Our task is to find, among 15 crystals that contain tellurium, a crystal whose mean nearest-neighbour distance is 2.35 Å, within 0.02 Å. Each candidate is calculated in turn with r2SCAN+D3(BJ), using GPAW 26.7.0.

We start from the mean atomic mass of the candidates, known in advance and given in the following table.

| candidate | structure | mean atomic mass (u) |
|---|---|---|
| InTe | P6_3/mmc | 121.2 |
| Zn4TeS3 | Amm2 | 60.7 |
| YNbTe2Se2 | P-6m2 | 99.2 |
| Ga5In3Te3Se5 | P3m1 | 91.9 |
| AlPTe4 | I222 | 94.7 |
| GaBiTeSe2 | P3m1 | 112.8 |
| HgPbTe2 | P3m1 | 165.7 |
| TaTeS | R3m | 113.5 |
| Al2TeSe | P-6m2 | 65.1 |
| NbRhTe2Se2 | Pm | 101.5 |
| TiTe3 | P2_1/m | 107.7 |
| W2TeS3 | C2/m | 98.6 |
| ZnBe2CdTeSe3 | Pmm2 | 70.0 |
| AlGaIn2Te4 | P3m1 | 104.6 |
| Ga5InTe6 | Cm | 102.4 |

To choose the next candidate, we use a trend seen in earlier results for crystals that contain tellurium: where the mean atomic mass is higher, the mean nearest-neighbour distance is mostly larger as well. Our first candidate, HgPbTe2, has a mean nearest-neighbour distance of 2.89 Å. Since we are above the target, we choose a crystal with a lower mean atomic mass. AlPTe4, at 94.7 u, gives 2.50 Å. A linear estimate from the last two results points to a mean atomic mass of about 67.4 u. Of those left, Al2TeSe is nearest at 65.1 u. It gives 2.55 Å. The result for Al2TeSe moved away from the target, against the rule of thumb, so the mean atomic mass is not all that counts. We continue the search. Since we are above the target, we choose a crystal with a lower mean atomic mass. Zn4TeS3, at 60.7 u, gives 2.36 Å. That is close enough to the target of 2.35 Å, so this crystal is our answer.